This section locates, by LDA calculations in the unnamed plane-wave code, the isotropic strain for which the volume per atom of TiO2 (anatase) equals 10.62 Å³ within 0.05 Å³. Calculations are available only at -3, -2.4, -1.8, -1.2, -0.6 and 0 %.

The first run, at -3 %, gives 10.06 Å³. It is known that a stretched lattice has more volume per atom. As the result was too low, the search moved to -1.2 % and obtained 10.63 Å³. The target of 10.62 Å³ is thus met within the tolerance, and the search stops here.